Out of 8 crystals of space group P-4m2 that contain tellurium, which has a band gap of 1.1 eV, within 0.1 eV? I computed candidates one after another with HSE06 in VASP 6.6.1. Relaxation was done separately, with PBEsol. The mean atomic mass is already known for each candidate:

\begin{tabular}{lr}
\hline
candidate & mean atomic mass (u) \\
\hline
NaIn3P2Te2 & 85.6 \\
NaMgCuTe2 & 73.2 \\
Mg2TeSe & 63.8 \\
MgMnTe2 & 83.6 \\
LiIn3P2Te2 & 83.6 \\
KIn3P2Te2 & 87.6 \\
MgMn3Te4 & 87.4 \\
CdPbTe2 & 143.7 \\
\hline
\end{tabular}

Going by past results for crystals of space group P-4m2 that contain tellurium, those with a higher mean atomic mass mostly show a smaller band gap, and the candidate is chosen accordingly. The first candidate is NaMgCuTe2, with a band gap of 2.1 eV. Since the value is too high, the next candidate is MgMn3Te4, whose mean atomic mass is higher (87.4 u). Result: 2.8 eV. That went against the rule of thumb: MgMn3Te4 is further from the target, so more than the mean atomic mass matters. Since the value is too high, the next candidate is CdPbTe2, whose mean atomic mass is higher (143.7 u). Result: 1.1 eV. CdPbTe2 does it, with 1.1 eV against the target of 1.1 eV. Total: three runs.